# Mg3Bi (Cu3Au type): solving for the thickness of a film with (111) faces at a given mean nearest-neighbour distance

The task is to find the thickness of a film with (111) faces that puts the mean nearest-neighbour distance of Mg3Bi (Cu3Au type) at 3.1997 Å, with a tolerance of 0.0007 Å. We calculate with PET-MAD-S 1.6, using UPET. The available settings are 7.9, 10.5, 13.2 and 15.8 Å. There are no runs at any other setting.

We start at 13.2 Å. That gives 3.1974 Å. Too low, and one run alone gives no direction. At 7.9 Å the result is 3.2093 Å. The target lies between the results at 7.9 Å and 13.2 Å, so next is 10.5 Å, between the two. It gives 3.1992 Å. That meets the target of 3.1997 Å within the tolerance, which ends the search.